Among 11 crystals of space group Imm2, we looked for a formation energy of -0.48 eV/atom to within 0.10 eV/atom, calculating one candidate at a time with PBEsol in VASP. The table below lists the volume per atom of each candidate, taken from earlier calculations.

| candidate | volume per atom (Å³) |
|---|---|
| Si2GeSnSe8 | 23.2 |
| GeSn4C | 25.7 |
| GeSn3C2 | 19.4 |
| NbV2WSe8 | 20.9 |
| MgAl2Ga2CdO8 | 10.5 |
| TiWAs2 | 16.1 |
| NaLi3AgBr2Cl3 | 19.9 |
| Nb5V2C3N4 | 10.2 |
| TaNbAl2O8 | 10.3 |
| Si5Ge | 20.4 |
| AlCo2Cu2 | 11.4 |

Earlier results had shown that, for crystals of space group Imm2, the volume per atom and formation energy mostly rise together, a larger volume per atom going with a higher formation energy. This informed the choice. We started with Si5Ge, which gave 0.00 eV/atom. This was too high, so a crystal with a smaller volume per atom came next: GeSn3C2, whose volume per atom is 19.4 Å³. It gave 0.66 eV/atom. GeSn3C2 did not follow the rule of thumb: its result lay further from the target. The volume per atom was not all that mattered, so we kept going. Since the result was too high, we chose TiWAs2, with a smaller volume per atom (16.1 Å³). Its result was -0.52 eV/atom. That matched the target of -0.48 eV/atom, and no further crystals were checked.